I went looking among 9 crystals of space group Amm2 for one with a band gap of 8.180 eV (tolerance 0.100 eV), running Quantum ESPRESSO 7.5 with PBEsol on one candidate after another. The table below lists the formation energy of each candidate, which I took from earlier calculations.

```
candidate,formation energy (eV/atom)
Zn3CdO4,-1.302
SrCaSn2O6,-2.197
NaLiB2F8,-2.948
Ti10SiGe5,-0.786
TaNbAg2O6,-1.867
NbInPb2O6,-1.817
CaZr3Pb2O9,-2.795
In4As3P,-0.195
KHf2BiO6,-2.742
```

From what we already know about crystals of space group Amm2, a smaller band gap usually comes with a higher formation energy. That guided the next pick.

1. First up was KHf2BiO6, at 3.529 eV.
2. Too low. Next I took NaLiB2F8, whose formation energy is lower (-2.948 eV/atom), and got 8.112 eV.

So this is the crystal I was looking for, and I stopped after two runs.